Picking a crystal by its band gap: a look at crystals of three elements

Here the goal is a band gap of 3.27 eV, to within 0.20 eV, and the candidates are 14 crystals of three elements. Using mBEEF in VASP, we calculate them one at a time.

Earlier calculations already give the formation energy of each candidate, as listed below.

```
candidate	formation energy (eV/atom)
AlRu3Mo2 (P4/mmm)	-0.25
Zr2VC3 (P-3m1)	-0.73
NbAl3Mo4 (P4/mmm)	-0.09
Li4GeO4 (Cmcm)	-2.27
SiGeO4 (I-4)	-2.49
MgTi2O5 (Cmcm)	-3.31
Hf3Nb3B4 (Amm2)	-0.55
CdSiO3 (R-3c)	-2.03
InCuSe2 (R-3m)	-0.23
Ga2GeS (I-42d)	-0.31
LaInSe3 (Pnma)	-1.34
Ba4ClF7 (Pm)	-3.97
Sn4Se7S (R3m)	-0.33
Ca2AuN (R3m)	-0.84
```

Earlier results for crystals of three elements offer a useful guide: those with a higher formation energy mostly have a smaller band gap. The first candidate is Hf3Nb3B4, with a band gap of 0.00 eV. Since the value falls short, we look for a lower formation energy and choose Li4GeO4, with -2.27 eV/atom. Its result is 5.23 eV. A straight line through the last two results puts the target at a formation energy of about -1.63 eV/atom. Of the crystals left, LaInSe3 comes closest, at -1.34 eV/atom, and it gives 1.32 eV. The last two results, joined by a straight line, reach the target at a formation energy of about -1.80 eV/atom. Among the remaining crystals, CdSiO3 is nearest with -2.03 eV/atom, giving 3.34 eV. That settles it: this crystal is the one we were after.